The question addressed here is which of 13 crystals that contain tin has a band gap of 2.40 eV, within 0.10 eV. The band gap is calculated for one candidate at a time with LDA in SIESTA 5.4.2. Structural relaxation preceded these calculations and was performed with PBEsol.

The candidates and their known values of the mean atomic mass are presented in the following table.

| candidate | structure | mean atomic mass (u) |
|---|---|---|
| MgZrRuSn | F-43m | 84 |
| Mg2SiSnO6 | Cc | 29 |
| Ti2MnSnO6 | R3 | 37 |
| Mn3Fe3GeSn | P-6m2 | 65 |
| Cu3Au3Sn2 | Amm2 | 127 |
| Cd2SnO4 | Pbam | 58 |
| Si2GeSnO8 | Cmm2 | 31 |
| Ba2TiSnO6 | Pmm2 | 54 |
| HfVSn2S8 | C2/m | 60 |
| Ba4HfNb2SnO12 | P4/mmm | 61 |
| CuPdSn2 | P-3m1 | 102 |
| SnO2 | P6_222 | 50 |
| Sr2ZrSnO6 | P4mm | 48 |

Among crystals that contain tin, previous calculations indicate that a higher mean atomic mass generally accompanies a smaller band gap. The search is directed accordingly. The first calculation concerns Cd2SnO4 and yields a band gap of 0.42 eV. As the result is too low, Si2GeSnO8 is chosen next, its mean atomic mass of 31 u being lower. It produces 2.19 eV. This result is too low, so a crystal with a lower mean atomic mass is taken next: Mg2SiSnO6, whose mean atomic mass is 29 u. It gives 2.42 eV. Accordingly, this is the crystal sought, and no further candidates need to be examined.